**Finding the strain along [11-20] under uniaxial stress that gives InGaZnO4 (R3m) its target mean nearest-neighbour distance**

At which strain along [11-20] under uniaxial stress does the mean nearest-neighbour distance of InGaZnO4 (R3m) hit 1.9789 Å, within 0.0005 Å? We find out by running PBEsol calculations in the unnamed code. We can run the calculations at -4.5, -3, -1.5 and 0 % and at no other settings.

First up is 0 %, giving 1.9825 Å.

So far the result is too high. We know that stretching a crystal usually moves its atoms apart, so that points to −3 % as the next setting. It gives 1.9759 Å.

From the last two runs, a linear estimate lands at about −1.6 %. The closest setting we can use is −1.5 %. Result: 1.9791 Å.

Good enough: it is inside the tolerance band around 1.9789 Å, so no further runs are needed.